A wanted Fermi velocity among crystals that contain scandium

Which of 14 crystals that contain scandium has a Fermi velocity of 5.58 ×10⁵ m/s, within 0.20 ×10⁵ m/s? Candidates are calculated one by one with PBEsol in ABINIT 10.8.3. Below, the mean nearest-neighbour distance of each candidate, taken from earlier calculations.

```
candidate         mean nearest-neighbour distance (Å)
ScCd (CsCl type)                                 3.02
ScPt (CsCl type)                                 2.82
ScB2 (P6/mmm)                                    2.04
MgSc (CsCl type)                                 3.09
ScAl (CsCl type)                                 2.90
ScGaP2 (R-3m)                                    2.57
ScCu (CsCl type)                                 2.78
ScGaSb2 (R-3m)                                   2.88
ScRu (CsCl type)                                 2.74
ScAg (CsCl type)                                 2.93
ScSe (rock salt)                                 2.70
ScGaAs2 (R-3m)                                   2.67
ScHf2Nb (Pmm2)                                   3.01
ScS (rock salt)                                  2.57
```

In earlier results on crystals that contain scandium, mean nearest-neighbour distances and Fermi velocities mostly move in opposite directions: a larger mean nearest-neighbour distance, a lower Fermi velocity. That guides the choice.

ScSe comes first, with a Fermi velocity of 6.71 ×10⁵ m/s.

Too high. A crystal with a larger mean nearest-neighbour distance comes next: ScHf2Nb, at 3.01 Å. It gives 2.92 ×10⁵ m/s.

A straight line through the last two results puts the target at a mean nearest-neighbour distance of about 2.79 Å. Closest among those left is ScCu (2.78 Å), which gives 4.97 ×10⁵ m/s.

Linear estimate from the last two results: a mean nearest-neighbour distance near 2.71 Å. Of the remaining candidates, ScRu, at 2.74 Å, comes nearest. Result: 5.30 ×10⁵ m/s.

The search ends without a match. Judging by the results so far and the rule behind the search, the wanted crystal should have a mean nearest-neighbour distance between 2.70 Å and 2.74 Å. None of the untried candidates falls in that range. The closest result was that of ScRu, at 5.30 ×10⁵ m/s.